At which biaxial strain in the (001) plane does the Fermi velocity of NiPtRu2 (P4mm) come to 3.815 ×10⁵ m/s? We accept results within 0.030 ×10⁵ m/s. The calculations use PBEsol in SIESTA. Only the following settings are possible for the runs: -2.4, -1.2, 0, +1.2 and +2.4 %.

We start at −1.2 %. The result is 3.930 ×10⁵ m/s. This is above the target. We cannot yet tell which way to move. A second run at −2.4 % gives 4.048 ×10⁵ m/s.

The last two runs give a linear estimate of about 0.0 %. The nearest available setting is 0 %. It gives 3.814 ×10⁵ m/s. This is within the tolerance, and the search is finished.